# Search over pressure for a target density of TiMo4 (R-3m)

This search looked for the pressure that brought the density of TiMo4 (R-3m) to 8.894 g/cm³, within 0.010 g/cm³, using PET-OMat-S calculations in UPET. Runs were possible only at 0, 2, 4 and 6 GPa.

The search began at 0 GPa, which gave 8.804 g/cm³. At this point the result was too low. It is known that pressure raises the density, so the search moved to 4 GPa. This gave 8.979 g/cm³.

The straight line through the two latest points met the target at about 2.1 GPa. At 2 GPa, the nearest available setting, the result was 8.893 g/cm³. The result matched the target of 8.894 g/cm³ within the tolerance, and no further runs were made.